## A worked example: pressure and the lattice parameter b of SiGeO4 (Imm2)

The task is to find the pressure at which SiGeO4 (Imm2) has a lattice parameter b of 8.37 Å. A result within 0.06 Å counts. We use r2SCAN in VASP. We can only run the calculation at a fixed set of settings. These are 0, 2.5, 5 and 7.5 GPa.

We begin with a run at 0 GPa. It returns 8.88 Å. Physics tells us that pressure usually shortens the lattice parameters. The value is too high, so we step to 5 GPa. The result is 7.97 Å.

From a straight line through the last two results, we expect the target near 2.8 GPa. The nearest setting on offer is 2.5 GPa. There we get 8.41 Å. That meets the tolerance. No further runs are needed.